# Which of the films that contain zirconium comes closest to a target surface energy?

Which of 12 films that contain zirconium has a surface energy of 1.044 J/m², within 0.040 J/m²? The surface energy is calculated with r2SCAN+D3(BJ) in the unnamed code, one candidate at a time. The table below lists the mean nearest-neighbour distance for each candidate, taken from earlier calculations.

```
candidate      crystal structure    film  mean nearest-neighbour distance (Å)
ZrHfO4(100)                 Pmmn   8.9 Å                                 2.05
Zr3O2(10-11)                R-3c  11.5 Å                                 2.19
ZrAl3(100)                I4/mmm   8.0 Å                                 2.81
ZrO2(101)               P4_2/nmc   8.8 Å                                 2.07
ZrTiO4(100)                I-4m2   9.7 Å                                 1.93
Zr2SiGe(100)              Pmn2_1   5.7 Å                                 2.59
ScZrTaO6(100)             P4_2nm   9.6 Å                                 1.95
Zr3Si(110)                P4_2/n   7.7 Å                                 2.75
LiZrTa(10-10)           P6_3/mmc  16.5 Å                                 2.64
Zr4AgAu(110)              P4/mmm   4.6 Å                                 2.84
ZrSO(100)                 P4/nmm  14.4 Å                                 2.32
ZrTiSi2(010)              Pmn2_1  20.1 Å                                 2.51
```

Earlier calculations on films that contain zirconium show that the surface energy mostly increases with the mean nearest-neighbour distance. This rule, which we apply only to films that contain zirconium, guides the choice. Our first choice is Zr2SiGe(100), which gives 1.980 J/m². The result is above the target. The next candidate should have a smaller mean nearest-neighbour distance, so we take ScZrTaO6(100) (1.95 Å) and obtain 1.491 J/m². Since the value is too high, we look for a smaller mean nearest-neighbour distance. ZrTiO4(100), at 1.93 Å, gives 1.054 J/m². That matches the target of 1.044 J/m², and the search is complete.